Which of the crystals that contain nitrogen has the longitudinal speed of sound I was after

Here the goal is a longitudinal speed of sound of 7.646 km/s, to within 0.100 km/s, among 10 crystals that contain nitrogen. I did the calculations one by one with PET-OMat-S in UPET.

Here is the volume per atom for each candidate, taken from earlier calculations:

```
candidate,structure,volume per atom (Å³)
LiMg4B3N6,Im-3m,10.605
TmN,rock salt,13.932
TaNbN,P4/nmm,13.364
ZrNb3N4,Pmm2,11.192
Zr5SnN6,C2/m,12.808
Mg4MnN4,P-43m,12.515
MgZn3C4N8,C2,13.791
YAl2GaN4,P-42m,12.715
ScAl2InN4,Ama2,12.859
GaIn2SbN2,Imm2,19.514
```

I chose the next candidate using a trend from earlier results: for crystals that contain nitrogen, a larger volume per atom mostly means a lower longitudinal speed of sound.

I began with TmN. Its longitudinal speed of sound comes out at 5.674 km/s. That is too low. The next candidate has a smaller volume per atom. It is LiMg4B3N6, at 10.605 Å³, and it gives 8.115 km/s. Linearly, the last two results point to a volume per atom of about 11.244 Å³. The nearest remaining crystal is ZrNb3N4 with 11.192 Å³. It comes out at 7.968 km/s. Fitting a straight line to the last two results, the target should be at a volume per atom of roughly 12.478 Å³. The closest remaining candidate is Mg4MnN4 (12.515 Å³), which gives 7.604 km/s. So this crystal is the answer, after four runs.